We asked at which share of S replaced by Se the transverse speed of sound of LaSO (Cmce) reaches 2.28 km/s, to within 0.01 km/s, and answered this with SevenNet-l3i5 calculations in SevenNet 0.13.0. The setting can take only the values 25, 50, 75 and 100 %, and no other values were available for the calculations.

At 50 %, the first calculation yields 2.42 km/s. Because the value is too high and one run gives no direction, we made a second run at 75 %. This yields 2.34 km/s. A straight line through the last two runs reaches the target at about 94 %. The nearest available setting is 100 %, which gives 2.28 km/s. This is within the tolerance, so the search is complete.